Which strain along [001] under uniaxial stress gives W3MoO12 (P4) a mean nearest-neighbour distance of 1.8220 Å, within 0.0005 Å? Calculations with PBEsol in VASP settle this. Only -2, -1, 0, +1 and +2 % are available as settings for the runs.

Starting at -1 %, we obtain 1.8289 Å. Since the value is too high and one point gives no direction, we add a run at 0 %, which yields 1.8266 Å. From the last two runs, a linear estimate gives about +2.0 %. The nearest setting we can use is +2 %, and it gives 1.8220 Å. With this result inside the tolerance, the search is complete.